**Selection of a crystal with a target mean nearest-neighbour distance from crystals of three elements**

The target is a mean nearest-neighbour distance of 2.285 Å, within 0.030 Å, among 14 crystals of three elements. The mean nearest-neighbour distance is obtained for one candidate at a time from r2SCAN+rVV10 calculations in VASP 6.6.1. The mean atomic mass of each candidate is already known and is listed below.

```
candidate                  mean atomic mass (u)
TiTaO4 (R-3m)                             48.80
Sn8Se5S3 (P1)                             90.04
Sn3PbO4 (Cm)                              78.42
ZrSnO4 (P2_1/c)                           45.66
GaInTe2 (P4/mmm)                         109.94
ReMo3Se8 (Pmm2)                           92.15
HfIN (R-3m)                              106.47
InBN2 (Aem2)                              38.41
CsGeCl3 (R3m)                             62.38
Li2PdO2 (Immm)                            30.46
Ge4Se3S (Pm)                              69.94
GeSnS2 (Pmn2_1)                           63.86
BaTiO3 (cubic perovskite)                 46.64
Ga4As3P (Pc)                              66.83
```

Within crystals of three elements, earlier results show a larger mean nearest-neighbour distance mostly accompanying a higher mean atomic mass, which guides the selection.

1. Starting with Li2PdO2, the calculation gives a mean nearest-neighbour distance of 1.944 Å.
2. Since the value is too low, a candidate with a higher mean atomic mass follows, namely TiTaO4 with 48.80 u. The calculation gives 2.072 Å.
3. A straight line through the last two results puts the target at a mean atomic mass of about 79.32 u. Sn3PbO4 comes nearest among those left, at 78.42 u. It gives 2.146 Å.
4. The result lies below the target. Moving to a higher mean atomic mass, the next candidate is Sn8Se5S3, at 90.04 u, and it gives 2.669 Å.

After four runs, no crystal satisfying the criterion has been found. The results obtained and the rule that directed the search indicate a mean atomic mass in the range from 78.42 u to 90.04 u for the wanted crystal. No candidate that has not yet been tried lies in this range. The nearest value recorded is 2.146 Å, for Sn3PbO4.